For Tl (hcp), the pressure is sought at which the lattice parameter c equals 5.5662 Å within a tolerance of 0.0100 Å. The calculations are done with SevenNet-l3i5 in SevenNet. The settings for which runs can be made are limited to 0, 1.5, 3 and 4.5 GPa. Values between or beyond these cannot be calculated.

The initial calculation at 0 GPa yields 5.7537 Å. With the value too high, the choice of the next setting follows from physics: pressure usually shortens the lattice parameters. The run at 1.5 GPa gives 5.6504 Å.

A straight line through the last two runs reaches the target at about 2.7 GPa. The nearest available setting is 3 GPa, which gives 5.5707 Å. This is within the tolerance, and the search ends here.